# Reaching a chosen volume per atom in Si3Ge2SnC2 (Cmm2) by adjusting pressure

We want to find the pressure at which Si3Ge2SnC2 (Cmm2) attains a volume per atom of 16.740 Å³, to within 0.050 Å³. This is done with a series of calculations using PET-OMat-S in UPET. A run is possible at each of 0, 2.5, 5 and 7.5 GPa, and these are the only settings we can use.

The first run, at 7.5 GPa, gives 15.624 Å³. The result up to this point is too low. It is known that pressure lowers the volume per atom, so the setting has to be shifted accordingly, and with 2.5 GPa the calculation gives 16.308 Å³. The linear estimate based on the two most recent runs is about −0.7 GPa. Since 0 GPa is the nearest setting available, we calculate there and find 16.722 Å³. With this result inside the tolerance, the search stops, having taken three runs in total.